### Searching crystals of three elements for a chosen elastic constant C11

Which of 9 crystals of three elements has an elastic constant C11 of 149.72 GPa, within 10.00 GPa? We calculated the elastic constant C11 one candidate at a time with PBEsol in VASP.

The table below lists the mean nearest-neighbour distance of each candidate, as known from earlier calculations.

| candidate | structure | mean nearest-neighbour distance (Å) |
|---|---|---|
| Li2ZrN2 | P-3m1 | 2.106 |
| WSiC2 | P-4m2 | 1.940 |
| NaPbO2 | P4/mmm | 2.269 |
| In4SbAs3 | P-43m | 2.672 |
| Sc4InN5 | I4/m | 2.192 |
| ZnSnAs2 | I-42d | 2.495 |
| Rb4ZnP2 | R-3m | 2.894 |
| Mg2Ni3N | R-3m | 2.306 |
| Mg3Hg2Te5 | I-4m2 | 2.797 |

Since crystals of three elements with a larger mean nearest-neighbour distance have mostly shown a lower elastic constant C11 in earlier results, the candidates are chosen with this in mind.

The search began with WSiC2, with a result of 352.13 GPa. Too high, so a larger mean nearest-neighbour distance was needed next. Mg2Ni3N, with a mean nearest-neighbour distance of 2.306 Å, yields 245.59 GPa. A straight line through the last two results puts the target at a mean nearest-neighbour distance of about 2.635 Å. Of the remaining candidates, In4SbAs3 (2.672 Å) comes nearest, and it gives 73.00 GPa. A linear estimate from the last two results points to a mean nearest-neighbour distance of about 2.509 Å. Among those left, ZnSnAs2 (2.495 Å) is closest, with a result of 88.43 GPa. Taken together, the results so far and the rule guiding the search place the wanted crystal at a mean nearest-neighbour distance between 2.306 Å and 2.495 Å, but none of the remaining untried candidates falls in that range. The closest result was that of ZnSnAs2, at 88.43 GPa, so the search ends here after four runs without a match.